### Adjusting the biaxial strain in the (001) plane to set the band gap of ZnS (zinc blende)

The aim here is to find the biaxial strain in the (001) plane at which ZnS (zinc blende) has a band gap of 1.808 eV, to within 0.009 eV, using PBE in CP2K. Runs can be carried out at -1, 0, +1 and +2 % but not in between or beyond these settings.

We start at 0 %, which gives 1.968 eV. The result lies above the target. To learn which way to go, we add a run at −1 %, which gives 1.977 eV. We went the wrong way, so the next run goes to +2 % instead. It gives 1.803 eV. That is within the tolerance, so the search stops here.